Goal: a volume per atom of 10.26 Å³ for ZrO2 (P4_2/nmc), within 0.07 Å³, by choice of share of Zr replaced by Ti. The runs are done with PET-MAD-S 1.6 in UPET. The choice of settings is limited to 0, 25, 50, 75 and 100 %.

At 0 %, the first calculation yields 11.31 Å³.
The first result, taken at an end of the range, was too high. This leaves only one direction open. Running with 25 % gives 11.07 Å³.
The step helped but was too small. At 50 % the result is 10.74 Å³.
A straight line through the last two runs reaches the target at about 86 %. The nearest available setting is 75 %, which gives 10.28 Å³.
This falls within the tolerance. The search is complete after four runs.